Question: at which biaxial strain in the (110) plane does the in-plane stress of Co3S4 (Fd-3m) come to 1.4 GPa, within 0.3 GPa? I answer it with PBE calculations in VASP 6.6.1. The available settings are -1.5, -0.75, +0.75 and +1.5 %, and nothing in between.

I begin with -0.75 % and get -1.5 GPa.

Current result: too low. Because more stretching needs more tensile stress, the next setting is +0.75 %. It gives 1.5 GPa.

That meets the target of 1.4 GPa, and I end the search.

If interpolated between runs, 1.4 GPa falls at about +0.700 %.